For 10 crystals of space group C2/c, the question is which one reaches a minimum direct gap of 3.313 eV within 0.100 eV. One candidate after another is calculated with PBEsol, using Quantum ESPRESSO 7.5.

Listed below is the mean atomic mass of each candidate, known before the search.

```
candidate  mean atomic mass (u)
Hf2N2O                    80.20
SbSe2                     93.23
LiTaGeO5                  42.56
Sr2TeO5                   47.85
Cu2GeO2                   46.34
ScTaO4                    48.32
InCuW2O8                  56.17
AlCuW2O8                  48.85
GaCuW2O8                  52.41
SrSe2C2N2                 42.51
```

Guided by earlier results for crystals of space group C2/c, in which a higher mean atomic mass mostly came with a smaller minimum direct gap, the search picks its candidates accordingly. The first candidate is Hf2N2O, with a calculated minimum direct gap of 2.074 eV. Because the last result is too low, InCuW2O8 is chosen next for its lower mean atomic mass, 56.17 u. It yields 0.721 eV. The result for InCuW2O8 moved away from the target, against the rule of thumb, so the mean atomic mass is not all that determines the outcome. The search continues. A lower mean atomic mass is needed after this low result, and SrSe2C2N2, at 42.51 u, is calculated next, giving 3.244 eV. The result matches the target of 3.313 eV within the tolerance, so this is the crystal that was looked for.